**Reaching a target mean nearest-neighbour distance in ZrTiPb2O6 (Pmm2) by varying the biaxial strain in the (001) plane**

Goal: a mean nearest-neighbour distance of 2.031 Å for ZrTiPb2O6 (Pmm2), within 0.001 Å, by choosing the biaxial strain in the (001) plane. Method: PBEsol, run in VASP 6.6.1. Only the settings -1.5, -0.75, 0, +0.75 and +1.5 % are open to us.

At 0 %, the first run yields 2.036 Å. At this point the value is too high. A known fact helps here: stretching a crystal usually moves its atoms apart. It points the search toward -1.5 %. The value for -1.5 % is 2.027 Å. Draw a straight line through the last two results. It meets the target near -0.83 %. We run the nearest setting, -0.75 %, and get 2.032 Å. The target was 2.031 Å. This result lies within the tolerance, so we stop after three runs.